Search for the strain along [110] under uniaxial stress that gives InP (zinc blende) a target density

At which strain along [110] under uniaxial stress does InP (zinc blende) have a density of 4.820 g/cm³? A deviation of up to 0.005 g/cm³ is accepted. The search uses PBEsol calculations run in VASP 6.6.1. Calculations can be performed at -2.4, -1.2, 0, +1.2 and +2.4 % and at no other setting.

The search starts at 0 %. The result is 4.766 g/cm³. The last result was too low. It follows from physics that stretching a crystal usually lowers its density. The search accordingly proceeds to -1.2 %. The run gives 4.792 g/cm³. A linear estimate from the last two runs gives about -2.5 %. The closest setting available is -2.4 %. The run there gives 4.819 g/cm³. The tolerance is met. The search concludes with three runs in total.